On the strain along [100] under uniaxial stress required for a target minimum direct gap in SiGeO4 (Cmmm)

For SiGeO4 (Cmmm), the strain along [100] under uniaxial stress is sought at which the minimum direct gap comes to 3.075 eV, with a tolerance of 0.007 eV. Each run uses WC as implemented in ABINIT. The crystal structures had been relaxed beforehand with r2SCAN. The available runs are restricted to the settings 0, +1, +2 and +3 %.

Starting at 0 %, the calculation returns 3.124 eV. Because the initial run was made at the extreme setting and its value was too high, the search could continue in one direction only. At +2 % the value is 3.022 eV. Drawing a straight line through the two most recent results gives about +1.0 % for the target. The run at +1 %, the nearest available setting, gives 3.072 eV. This meets the target within the tolerance, and the search is concluded.

For reference, the complete sequence of runs is tabulated below.

```
strain (%)  minimum direct gap (eV)
0                             3.124
2                             3.022
1                             3.072
```